Which of 9 crystals that contain beryllium has a density of 4.873 g/cm³, within 0.100 g/cm³? We answer this one candidate at a time. Each calculation uses r2SCAN in GPAW 26.7.0.

We already know the mean atomic mass of every candidate. The table lists these values.

```
candidate,structure,mean atomic mass (u)
BeWO4,F-43m,43
NaBeAs,P6_3/mmc,36
TaBe12,I4/mmm,22
Be4Te3Se,P-43m,62
Be5Pt,F-43m,40
ZnBeSe2,P3m1,58
BeCdSeS,P3m1,58
Sc2BeP2Se,P-6m2,40
Be5HgTe6,Cm,84
```

The choice rests on earlier results for crystals that contain beryllium. There, a higher mean atomic mass mostly comes with a higher density. Be5HgTe6 is calculated first. Its density is 5.726 g/cm³. The value is too high. We choose Be4Te3Se, whose mean atomic mass is lower, at 62 u. It returns 4.863 g/cm³. This crystal is the one we were looking for. The search ends.